Target: a maximum zone-centre phonon frequency without LO shift of 201 cm⁻¹, within 8 cm⁻¹, among 13 crystals of two elements. Each candidate is calculated in turn with rev-vdW-DF2 in CP2K. The table lists the mean nearest-neighbour distance of the candidates, taken from earlier calculations.

| candidate | structure | mean nearest-neighbour distance (Å) |
|---|---|---|
| RuSb2 | Pnnm | 2.6689 |
| Bi2Te3 | R-3m | 3.1576 |
| InAs | zinc blende | 2.6801 |
| SiSn | wurtzite | 2.6313 |
| AlNi | CsCl type | 2.4965 |
| YSn3 | Cu3Au type | 3.3651 |
| TaW | Cmmm | 2.7816 |
| TaAs | I4_1md | 2.6209 |
| PbC3 | P-4m2 | 1.8608 |
| PdTe2 | CdI2 type | 2.7545 |
| WSe3 | P4/nmm | 2.3630 |
| TaSe2 | P6_3/mmc | 2.6111 |
| TaGe2 | I4/mmm | 2.7796 |

In crystals of two elements, earlier results link a larger mean nearest-neighbour distance mostly to a lower maximum zone-centre phonon frequency without LO shift. This trend guides which candidate comes next.

We start with SiSn, which gives 335 cm⁻¹. The result is too high. Next is TaW, whose mean nearest-neighbour distance is larger (2.7816 Å), giving 196 cm⁻¹. This lies within tolerance, so this crystal is the one sought.